**Selecting among crystals that contain selenium by maximum zone-centre phonon frequency without LO shift**

Among 11 crystals that contain selenium, one with a maximum zone-centre phonon frequency without LO shift of 744 cm⁻¹, within 10 cm⁻¹, is sought. Calculations use LDA in CP2K, one candidate per run. The table lists the volume per atom of every candidate, taken from earlier calculations.

```
candidate,structure,volume per atom (Å³)
Zn3Cd2Se2S3,R3m,22.056
Mo2TeSe3,P3m1,20.863
Sb2Se2O,P4/nmm,21.516
Ge2TeSe,P4/mmm,23.322
HgSnSe2,P-4m2,31.955
Y2CdSe4,P3m1,31.637
Al2SeO2,I4/mmm,12.019
GeSeS,P-3m1,20.111
BiSbTeSe2,P2/m,28.256
CdSnTeSe,P4/mmm,26.080
Zn4TeSe3,P3m1,23.174
```

The choice is guided by earlier results for crystals that contain selenium: where the volume per atom is larger, the maximum zone-centre phonon frequency without LO shift is mostly lower. Starting with HgSnSe2, the calculated maximum zone-centre phonon frequency without LO shift is 144 cm⁻¹. The value is too low. Al2SeO2, whose volume per atom is smaller at 12.019 Å³, gives 738 cm⁻¹. This is close enough to 744 cm⁻¹. The crystal sought has been found after two runs.